The question is at which share of Se replaced by S the lattice parameter c of Mg5TeSe4 (I4/m) reaches 5.3759 Å, within 0.0090 Å. I answered it with PET-OMAD-S calculations in UPET. The setup allows runs at 0, 25, 50, 75 and 100 % and at no other settings.

At 25 %, the first run gives 5.5175 Å. This is above the target, and the direction is not yet known. A second run at 0 % gives 5.5627 Å. That moved away from the target. Going to the other side, at 50 %, gives 5.4711 Å.

The last step went the right way but not far enough, so the next run is at 75 %, further on. It gives 5.4263 Å. Since the last step helped but not enough, the next setting is 100 %, which gives 5.3794 Å. This lies within the tolerance of the target, which ends the search.